Finding a crystal with a chosen density of states near the Fermi level among crystals of space group I-4m2 that contain germanium

This part records a search among 11 crystals of space group I-4m2 that contain germanium for a density of states near the Fermi level of 0.49 states/eV per atom, within 0.01 states/eV per atom. Each candidate was calculated on its own with PBE in FLEUR MaX-R8.1. I took the crystal structures as relaxed with PBEsol and did not relax them again.

The table below gives the known mean atomic mass of every candidate.

| candidate | mean atomic mass (u) |
|---|---|
| Si3GeC2 | 30.15 |
| Si4Ge2PbC3 | 50.08 |
| SiGe | 50.36 |
| GeSn | 95.67 |
| SrZnCuGe2 | 72.36 |
| Si4Ge2SnC3 | 41.23 |
| GaGe | 71.18 |
| Si5Ge2C3 | 32.17 |
| Ge3SnPb2 | 125.17 |
| PtGe | 133.86 |
| InGe | 93.72 |

Among crystals of space group I-4m2 that contain germanium, the earlier calculations mostly pair a higher mean atomic mass with a higher density of states near the Fermi level. I applied this rule only to crystals of space group I-4m2 that contain germanium when choosing the next candidate.

1. First I calculated Si4Ge2SnC3 and got 0.14 states/eV per atom.
2. Too low. I picked PtGe next, with a higher mean atomic mass of 133.86 u, and obtained 0.50 states/eV per atom.

The value is close enough to 0.49 states/eV per atom, so this crystal is the one I wanted, found after two runs.